Which of 13 crystals that contain tungsten has an effective hole mass of 1.02 mₑ, within 0.02 mₑ? To answer this, r2SCAN+rVV10 calculations in VASP were run for one candidate at a time. The calculations used structures relaxed beforehand with PBE+D3(BJ). The band gap of each candidate was known from earlier calculations and is listed below.

| candidate | band gap (eV) |
|---|---|
| W2Mo2SeS7 (Cm) | 0.865 |
| WMoSe4 (Pmma) | 0.856 |
| W3MoTe3Se4S (Pm) | 0.748 |
| WMoSe3S (Cm) | 0.861 |
| W2MoSe2S4 (Cm) | 0.894 |
| W3MoSe8 (Imm2) | 0.921 |
| WMoO4 (Cm) | 0.902 |
| WMoS4 (R3m) | 0.908 |
| WMo3S8 (Imm2) | 0.879 |
| W3MoTeSe4S3 (Pm) | 0.785 |
| W2Se3S (P3m1) | 0.903 |
| WMo3S8 (P-6m2) | 0.862 |
| WMoTeSe3 (Pmn2_1) | 0.788 |

The choice of candidates followed a trend seen in earlier results for crystals that contain tungsten: where the band gap was larger, the effective hole mass was mostly smaller.

The first calculation, for W3MoTeSe4S3, returned 0.83 mₑ. The result lay below the target. The next candidate, W3MoTe3Se4S, had a smaller band gap (0.748 eV) and gave 1.02 mₑ. It matched 1.02 mₑ within the tolerance, which identified it as the crystal looked for. The search took two runs.